# Finding the pressure that gives ZnCdO2 (I4_1/amd) a desired lattice parameter c

We ask at which pressure the lattice parameter c of ZnCdO2 (I4_1/amd) reaches 8.7286 Å, within 0.0070 Å, and answer this with PBEsol calculations in SIESTA 5.4.2. Runs are available at 0, 2.5, 5 and 10 GPa and at no other settings.

A first run at 0 GPa returns 8.8689 Å. The value so far is too high. Since pressure usually shortens the lattice parameters, the next run moved to 2.5 GPa, which gave 8.8461 Å. We are closer now but not there yet, so we went on to 10 GPa and found 8.7294 Å. This is close enough to 8.7286 Å to satisfy the tolerance, and the search stops at this point.